The question here is which of 11 crystals of space group Cmc2_1 has a band gap of 0.98 eV, within 0.20 eV. The band gap is calculated for one candidate at a time with optB88-vdW in SIESTA.

Listed in the following table is the mean nearest-neighbour distance of each candidate, as obtained in earlier calculations.

\begin{tabular}{lr}
\hline
candidate & mean nearest-neighbour distance (Å) \\
\hline
LiSi2N3 & 1.79 \\
GeSnSe2 & 2.73 \\
RbNaS3 & 2.54 \\
Li2AgI3 & 2.79 \\
Al2BN3 & 1.71 \\
GeSnO2 & 2.03 \\
RbKS3 & 2.59 \\
GeO & 1.99 \\
NaSi2N3 & 1.84 \\
SnO & 2.19 \\
GeSnS2 & 2.54 \\
\hline
\end{tabular}

Earlier results for crystals of space group Cmc2_1 show that those with a larger mean nearest-neighbour distance mostly have a smaller band gap. This guides the choice among the candidates.

1. For GeO, the first candidate, the band gap comes out as 1.83 eV.
2. The result is too high, so the next candidate should have a larger mean nearest-neighbour distance: SnO, at 2.19 Å, which gives 1.35 eV.
3. Too high a result points to a larger mean nearest-neighbour distance, and RbNaS3, at 2.54 Å, is calculated next, yielding 1.11 eV.

With this result inside the tolerance, the search among crystals ends after three runs.